Runs with PBEsol in VASP are used to determine the strain along [001] under uniaxial stress at which SiO2 (P4_12_12) has a transverse strain of 0.153 %, within 0.030 %. Runs can be carried out at -2, -1, +1 and +2 %, and nowhere in between.

The first run, at +2 %, gives 0.339 %. With the first result too high at an end of the range, only one side of the settings was left to try. Setting +1 % came next and yielded 0.139 %. This meets the target within the tolerance, so the search is complete after two runs.